A maximum zone-centre phonon frequency without LO shift of 1076 cm⁻¹, to within 10 cm⁻¹, is sought among 11 crystals that contain cobalt. Each candidate in turn is calculated with PET-OMat-S in UPET. For every candidate, the mean atomic mass is known in advance:

| candidate | structure | mean atomic mass (u) |
|---|---|---|
| Co3Pd | Cu3Au type | 70.80 |
| MnFeCo3Ni3 | Pmm2 | 57.96 |
| LaGa2Co | Cmcm | 84.32 |
| MnCoNi3Pd3 | P-4m2 | 76.15 |
| Sc3CoBC3 | Cm | 30.08 |
| Fe3Co5B4 | Amm2 | 42.12 |
| FeCoNi5Pt | P4/mmm | 75.42 |
| CoRu3Mo3 | R3m | 92.86 |
| AlCoCu2 | Immm | 53.25 |
| MnCo3 | P4/mmm | 57.93 |
| AlCo6W | P-6m2 | 70.55 |

In earlier results for crystals that contain cobalt, a lower maximum zone-centre phonon frequency without LO shift was mostly found where the mean atomic mass was higher. This relation, limited to crystals that contain cobalt, is used to select candidates.

The first calculation, for MnFeCo3Ni3, yields 279 cm⁻¹.

This is too low, so the next candidate has a lower mean atomic mass: Sc3CoBC3, with 30.08 u. It gives 1083 cm⁻¹.

This is the crystal sought, as its value is close enough to 1076 cm⁻¹.